Target formation energy among crystals of space group P4mm

We want to find, among 9 crystals of space group P4mm, one with a formation energy of -1.296 eV/atom, give or take 0.060 eV/atom. Candidates are calculated one after another with LDA in CP2K.

Earlier calculations provide the mean nearest-neighbour distance for every candidate, shown here.

| candidate | mean nearest-neighbour distance (Å) |
|---|---|
| Na2Mg2CS | 2.397 |
| Zn2HgBiP | 2.611 |
| Cr2TeSe | 2.439 |
| ZnSn5O6 | 2.149 |
| CsTi2PC | 2.351 |
| GaInPI | 2.759 |
| Rb2Ca2SbAs | 3.147 |
| Zn2HgSbP | 2.584 |
| Y2ScGaN4 | 2.147 |

Among crystals of space group P4mm, a larger mean nearest-neighbour distance has mostly gone with a higher formation energy in earlier results. We use this to choose the next candidate.

1. A first calculation, for Cr2TeSe, yields a formation energy of -0.076 eV/atom.
2. Too high, then, so we look for a smaller mean nearest-neighbour distance and pick Y2ScGaN4 (2.147 Å). The result is -1.653 eV/atom.
3. From a straight line through the last two results, the mean nearest-neighbour distance we want is about 2.213 Å. The nearest remaining candidate is ZnSn5O6 (2.149 Å), giving -1.338 eV/atom.

This is the crystal in question, found after three runs.